We calculate the minimum direct gap of Cs2GaAgCl6 (P-3m1) with PW91 in Quantum ESPRESSO at several values of the strain along [0001] under uniaxial stress until it equals 2.471 eV within 0.006 eV. Structures: relaxed with PBE before these calculations. The search is restricted to the settings 0, +0.8, +1.6 and +2.4 %.

First, at 0 %, the result is 2.351 eV. Since the first run, at an end setting, already gave a value that is too low, only one side is left. Next: +0.8 %, giving 2.392 eV.

A linear estimate puts the target at about +2.34 %, so +2.4 % is next and gives 2.470 eV. This is within the tolerance of the target, so the search ends.